For MnCo6Pt (P4/mmm), we seek the share of Co replaced by Zn at which the density of states near the Fermi level equals 1.33 states/eV per atom within 0.02 states/eV per atom, using PW91 calculations in FLEUR. The structures used here come from an earlier relaxation with PBEsol. For reference, the available settings are 0, 4.17, 8.33 and 16.67 %, and no others.

A first run is made at 16.67 %. The result is 1.21 states/eV per atom. Since the first run already used the outermost setting and fell short, only one side of the range is left to try. With 4.17 %, the value comes out at 1.44 states/eV per atom. A linear estimate from the last two runs puts the target near 10.1 %. The closest setting that can be used is 8.33 %, and it gives 1.33 states/eV per atom. The value is now close enough to 1.33 states/eV per atom, and the search ends after three runs.